Which of 13 crystals that contain niobium has a density of 9.1 g/cm³, within 0.3 g/cm³? To answer this, we calculated the density of the candidates one at a time, with SevenNet-0 in SevenNet. The following table lists the candidates together with their mean atomic mass, known in advance.

```
candidate     structure  mean atomic mass (u)
Sr2ZrNbO6          C2/m                  45.5
NbS2             rutile                  52.3
Ta3NbN4              C2                  86.5
Ta2Nb2RuMoN6        P-6                  69.1
KBaZrNbO6         F-43m                  45.7
HfTi2Nb3N6         C2/m                  53.1
Na2TaNbO6          Pmm2                  41.6
Nb2Al          P6_3/mmc                  70.9
NbGe2B              R3m                  62.2
Nb2C              Fd-3m                  65.9
Ta2Nb2WMoP6        Amm2                  84.4
HfNb5N6            C2/m                  60.6
Nb2VW3             Cmmm                 131.4
```

Among crystals that contain niobium, a higher mean atomic mass has generally gone together with a higher density in earlier results, so the search was steered accordingly.

1. We began with Na2TaNbO6 and obtained a density of 5.4 g/cm³.
2. This is too low, so we turned next to a crystal with a higher mean atomic mass, namely Nb2Al, whose mean atomic mass is 70.9 u. It gave 6.8 g/cm³.
3. The result was too low. We therefore chose a candidate with a higher mean atomic mass, Ta3NbN4 with 86.5 u, and obtained 13.1 g/cm³.
4. The result was too high. We therefore chose a candidate with a lower mean atomic mass, Ta2Nb2WMoP6 with 84.4 u, and obtained 9.1 g/cm³.

With this result the sought crystal had been found, and no further candidates were examined.